The question is which of 11 crystals that contain titanium reaches a formation energy of -1.80 eV/atom, within 0.10 eV/atom. Candidates are calculated one after another using PBE in VASP 6.6.1.

Earlier calculations give the volume per atom of every candidate:

| candidate | structure | volume per atom (Å³) |
|---|---|---|
| TiTaNb3Ru5 | Pm | 15.68 |
| TiTaVC2 | R3m | 11.70 |
| TiPtSi | half-Heusler | 17.09 |
| TiIn3O6 | R3 | 12.82 |
| Zr2TiZn | R-3m | 19.48 |
| TiAg | C2/m | 17.25 |
| TiNiGe3 | Cmmm | 16.50 |
| Ba2SrCaTi4O12 | I4/mmm | 12.55 |
| TiZnNi2 | Pmmm | 12.94 |
| Ti2AlAg | P4/mmm | 16.63 |
| SrTiO3 | Amm2 | 12.33 |

Earlier results for crystals that contain titanium show that those with a larger volume per atom mostly have a higher formation energy. This guides the choice.

Starting with SrTiO3: -3.16 eV/atom. Since the value is too low, TiTaNb3Ru5 is tried next for its larger volume per atom of 15.68 Å³. It gives -0.38 eV/atom. That is too high, so the next candidate should have a smaller volume per atom: Ba2SrCaTi4O12, with 12.55 Å³, which gives -3.10 eV/atom. To raise the result, the next crystal has a larger volume per atom: TiZnNi2, at 12.94 Å³. Its calculation gives -0.36 eV/atom. The value lies above the target. A smaller volume per atom is called for, and TiIn3O6, at 12.82 Å³, gives -1.86 eV/atom. Found after five runs: this crystal is within the tolerance of the target value.